Among 10 crystals of space group I-4m2 that contain phosphorus, we look for a density of 4.35 g/cm³, within 0.07 g/cm³. One candidate at a time, PBEsol calculations in VASP 6.6.1 give the density.

We start from the mean atomic mass, already known for all candidates:

```
candidate   mean atomic mass (u)
Ga5SbAs2P2                  68.2
GaIn2Bi2P                  124.7
B7P2N5                      14.8
GaIn2Sb2P                   95.6
Ga2BP3                      40.5
Ti4PC                       39.1
Ga4InP5                     54.9
ErScP2O8                    33.5
Y2AsPO8                     34.3
Al8Sb4AsP3                  54.4
```

The choice of candidates follows earlier results for crystals of space group I-4m2 that contain phosphorus, in which those with a higher mean atomic mass mostly show a higher density.

For GaIn2Bi2P, the first candidate, we get 6.61 g/cm³. We need a lower result, so we take Ga2BP3, with a lower mean atomic mass of 40.5 u. The calculation gives 3.97 g/cm³. A straight line through the last two results puts the target at a mean atomic mass of about 52.6 u. Of the crystals left, Al8Sb4AsP3 comes nearest, with 54.4 u. It gives 3.63 g/cm³. Contrary to the rule of thumb, the value for Al8Sb4AsP3 lies further off, so the mean atomic mass is not the whole story. Since the value is too low, we try Ga5SbAs2P2, which has a higher mean atomic mass (68.2 u). It gives 5.00 g/cm³. Fitting a straight line to the last two results gives about 61.7 u for the mean atomic mass. The closest candidate left is Ga4InP5 (54.9 u), which yields 4.32 g/cm³. This is the crystal we look for, and no further candidates are needed.